Selecting one of the crystals that contain nitrogen by its effective electron mass

Among 15 crystals that contain nitrogen, we look for one with an effective electron mass of 0.12 mₑ ± 0.03 mₑ. Candidates are calculated one by one with r2SCAN in VASP. The table lists the band gap of each candidate, taken from earlier calculations.

```
candidate    structure  band gap (eV)
YGaN2             C2/m           2.02
ZrSiN2O             Cc           3.81
ScAlIn2N4        I-4m2           1.31
CaCN2             R-3m           3.99
Y2In3N5           Immm           0.69
Ca4GeN4         P2_1/c           1.83
MgInSiN3            Cc           2.52
Si2GeN4           Imma           2.46
Al8SbAs4PN2       Fmm2           0.82
MgAlNO          Pmc2_1           3.49
MgGeN2             R3m           0.62
ZnCN2            I-42d           3.88
In3BN4            R-3m           0.58
Zn2SiSnN4           Pc           1.99
Al4GaAs3N2       I-4m2           1.36
```

In earlier results on crystals that contain nitrogen, the effective electron mass was mostly larger for those with a larger band gap. This trend guides the choice.

The first candidate is YGaN2, with an effective electron mass of 0.44 mₑ. The value is too high. Moving to a smaller band gap, we take ScAlIn2N4, whose band gap is 1.31 eV, and obtain 0.18 mₑ. To bring the value down, the next choice has a smaller band gap: Y2In3N5, with 0.69 eV, giving 0.10 mₑ. That matches the target of 0.12 mₑ, and the search among the crystals stops here.